**Biaxial strain in the (0001) plane as a means of adjusting the volume per atom of CdCl2 (R-3m)**

The aim was to find the biaxial strain in the (0001) plane that brings the volume per atom of CdCl2 (R-3m) to 25.26 Å³, within 0.04 Å³. The calculations used PBE+D3(BJ) in VASP. Only the settings 0, +1, +2 and +3 % can be computed.

The first run, at 0 %, gave 25.01 Å³. So far the result is too low. It is known that stretching a crystal usually gives it more volume. The search therefore moves to +2 %. There the value is 25.49 Å³. Drawing a straight line through the last two results gives about +1.0 % for the target. The closest setting available, +1 %, gave 25.25 Å³. This meets the tolerance. In total, the search required three runs.